The search covered 16 crystals of space group Pmm2, and the aim was a formation energy of −3.1060 eV/atom, within 0.0900 eV/atom. The formation energy was obtained for each candidate in turn with MACE-MPA-0 in MACE.

The mean nearest-neighbour distance of each candidate was known from earlier calculations and is listed in the following table.

```
candidate,mean nearest-neighbour distance (Å)
Al5NiAg2,2.6149
Hf2Ti5NbSi8,2.6111
NbPtIrW,2.7649
K2TaNbS6,2.5311
CrFeNiPt,2.5203
Ti2CuPd,2.7137
Mg2CdHgTe3S,2.6910
YSc6AlN8,2.2224
TaNb3Sb4,2.8061
GaInSbAs,2.6219
LaNbPb2O6,2.0966
Ti7CoCu8,2.5545
RbLaSeO,2.6253
ZrHf2VN4,2.2090
Zr2TiTaSi4,2.6319
HfTi2SiO8,1.8982
```

In choosing among the candidates, use was made of earlier results for crystals of space group Pmm2: those with a larger mean nearest-neighbour distance had mostly shown a higher formation energy. The first crystal calculated was YSc6AlN8. Its formation energy came out at −1.7620 eV/atom. The result exceeded the target, and a candidate with a smaller mean nearest-neighbour distance was chosen, HfTi2SiO8 at 1.8982 Å. This gave −3.1520 eV/atom. The crystal examined last was accordingly the one being looked for.